The aim was to find the pressure at which the effective electron mass of NbPb2BiO6 (Pmm2) reached 0.457 mₑ within 0.004 mₑ. This was determined from rev-vdW-DF2 calculations in VASP. The grid of settings comprised 0, 2, 4 and 6 GPa only.

At 0 GPa, the initial calculation yielded 0.541 mₑ. The starting run was made at the end of the available range, and its value was too high. Only settings on one side were left, and 4 GPa was tried next. It gave 0.485 mₑ. The straight line through the previous two runs crossed the target at about 6.0 GPa. At 6 GPa, the setting nearest to this, the value was 0.457 mₑ. The result met the target of 0.457 mₑ within the tolerance, so no further runs were made.